## Finding the share of Zn replaced by Mg that gives ZnO (rock salt) the wanted band gap

We want the share of Zn replaced by Mg at which ZnO (rock salt) has a band gap of 2.17 eV, within 0.09 eV. The calculations for this are done with PBEsol in GPAW 26.7.0. For this question, the runs are limited to 0, 12.5, 62.5, 75 and 100 %. Other settings cannot be computed here.

The first run, at 0 %, gives 0.87 eV.

Here is what we know so far: the first run used the end of the range, and its value is too low. The remaining settings all lie on one side of it. Trying 12.5 % next, we get 1.06 eV.

A linear estimate based on the last two runs points to about 86 %. At 75 %, the nearest available setting, the result is 2.21 eV.

Good, that lies within the tolerance of the target value. The search ends here.

The runs described so far are gathered in the table below, from first to last.

```
share replaced (%)	band gap (eV)
0	0.87
12.5	1.06
75	2.21
```